### Solving for biaxial strain in the (001) plane at a prescribed maximum zone-centre phonon frequency without LO shift of SnO (P4/nmm)

Target: a maximum zone-centre phonon frequency without LO shift of 434 cm⁻¹ within 1 cm⁻¹ for SnO (P4/nmm). Variable: biaxial strain in the (001) plane. Calculations: PBE+D3(BJ), VASP 6.6.1. Runs can be made only at 0, +0.5, +1 and +1.5 %.

First run, at +1.5 %: 425 cm⁻¹. Since the first run already sat at an end of the range and came out too low, every remaining candidate lies on one side of it. Next: +0.5 %. Result: 442 cm⁻¹. Estimate (straight line, last two runs): +0.97 %. Available setting closest to it: +1 %, with 434 cm⁻¹. The target is 434 cm⁻¹, and this result is within the tolerance. Total: three runs.